**A crystal with a prescribed change in volume per atom from among bismuth-doped crystals**

Which of 11 bismuth-doped crystals reaches a change in volume per atom of −0.7 %, within 0.1 %? To answer this, I computed the change in volume per atom of one candidate at a time with PBEsol in the unnamed code. Earlier calculations provide the distance to the site's neighbours for each of the candidates. These values are collected in the table below.

```
candidate,crystal structure,defect,mean distance to neighbours (Å)
IrSnSe,P2_1/c,"Bi-doped, cell of 36 atoms",2.7277
PbO2,Pbcn,"Bi-doped, cell of 24 atoms",2.1506
Mg4CdTe4Se,R-3m,"Bi-doped, cell of 30 atoms",3.0297
CaWO4,I4_1/a,"Bi-doped, cell of 48 atoms",2.4440
MgSe,wurtzite,"Bi-doped, cell of 72 atoms",2.8272
SrSnS3,Pnma,"Bi-doped, cell of 40 atoms",2.7339
Sn2SeS3,R-3m,"Bi-doped, cell of 24 atoms",3.0906
BaZr2SnO6,Pmm2,"Bi-doped, cell of 40 atoms",2.4442
In2SnTe,I-42d,"Bi-doped, cell of 32 atoms",2.9169
ZrGeO4,P4/nbm,"Bi-doped, cell of 24 atoms",2.1021
SnTe,rock salt,"Bi-doped, cell of 32 atoms",3.1070
```

For bismuth-doped crystals, previous results indicate that the change in volume per atom is mostly smaller when the distance to the site's neighbours is larger. This guided my selection.

The first candidate was Bi-doped CaWO4, for which I obtained a change in volume per atom of 0.6 %.

With the result too high, I selected Bi-doped SrSnS3, which has a larger distance to the site's neighbours of 2.7339 Å. It yielded 0.8 %.

The calculation for Bi-doped SrSnS3 departs from the rule of thumb, moving away from the target. Other factors besides the distance to the site's neighbours evidently play a role. I proceeded with the search. With the result too high, I selected Bi-doped Sn2SeS3, which has a larger distance to the site's neighbours of 3.0906 Å. It yielded 0.2 %.

The result lies above the target, which calls for a larger distance to the site's neighbours. I took Bi-doped SnTe, at 3.1070 Å, and its calculation gave −0.7 %.

This matches the target of −0.7 % within the tolerance, so the search ended here after four runs.